Control of the lattice parameter b of Y2PF3 (Cmmm) by the pressure

We ask at which pressure the lattice parameter b of Y2PF3 (Cmmm) reaches 8.51 Å within 0.01 Å, and answer this with PBEsol calculations in VASP 6.6.1. We compute this quantity only at 0, 2, 4 and 6 GPa.

The first run, at 0 GPa, gives 8.57 Å.

So far the value is too high. The known trend that pressure usually shortens the lattice parameters points toward 2 GPa, and the run there produces 8.52 Å.

This run satisfies the tolerance and completes the search.